At which biaxial strain in the (110) plane does the maximum zone-centre phonon frequency without LO shift of SiGe (zinc blende) reach 394.73 cm⁻¹, within 1.00 cm⁻¹? Calculations with PBE in CP2K answer this. The data set covers -1.6, -0.8, 0, +0.8 and +1.6 % and no other settings.

First run: at 0 %, 397.50 cm⁻¹. Too high. A single run gives no direction, so we try +1.6 %. The result is 391.73 cm⁻¹. A linear estimate places the target at about +0.77 %. So the next run is at +0.8 %, which gives 394.65 cm⁻¹. This is close enough to 394.73 cm⁻¹. The search is complete.